This entry determines, by calculations with r2SCAN in the unnamed plane-wave code, the strain along [001] under uniaxial stress that brings the volume per atom of Ga2CuPS2 (I-4m2) to 19.32 Å³ within 0.02 Å³. The available runs are limited to the settings 0, +1.5, +3 and +4.5 %.

The search begins at 0 %, which gives 19.17 Å³. It is known that stretching a crystal usually gives it more volume. With the current value too low, the appropriate next setting is therefore +3 %, giving 19.36 Å³. Since the results at 0 % and +3 % bracket the target, +1.5 %, which lies between the two, is tried next and gives 19.26 Å³. The target of 19.32 Å³ lies between the results for +1.5 % and +3 %, which are neighbouring settings, but neither falls within the tolerance. The closer of the two is +3 %, at 19.36 Å³. A linear interpolation between them reaches the target at about +2.4 %.